## What biaxial strain in its plane gives SnO (single layer) the ionisation energy we are after

Our target is an ionisation energy of 5.664 eV for SnO (single layer), within 0.010 eV, and the setting to vary is the biaxial strain in its plane. Each run is an r2SCAN calculation in GPAW 26.7.0. The choice is limited, as the calculations can be carried out only at -1.2, 0, +1.2 and +2.4 %.

At 0 %, the starting point, the result is 5.803 eV.

So far the value is too high, and with a single run there is no telling which direction helps. At −1.2 %, the second run gives 5.860 eV.

The linear estimate from the two latest runs is about +2.9 %. Running at +2.4 %, the nearest possible setting, gives 5.663 eV.

That lies within the tolerance, and no further runs are needed.

The table that follows brings together every run mentioned so far, in the order in which it was made.

| strain (%) | ionisation energy (eV) |
|---|---|
| 0 | 5.803 |
| −1.2 | 5.860 |
| 2.4 | 5.663 |